# FeSe2 (Pnnm): setting volume per atom by biaxial strain in the (010) plane

At which biaxial strain in the (010) plane does FeSe2 (Pnnm) reach a volume per atom of 15.56 Å³, within 0.04 Å³? Runs with LDA+U in VASP answer this. We can compute at -1, 0, +1 and +2 %, and at no setting in between.

The first calculation, at +1 %, returns 16.13 Å³.

Current result: too high. Because stretching a crystal usually gives it more volume, -1 % is the setting to try next. The run gives 15.58 Å³. The target is met within tolerance after two runs. No further runs.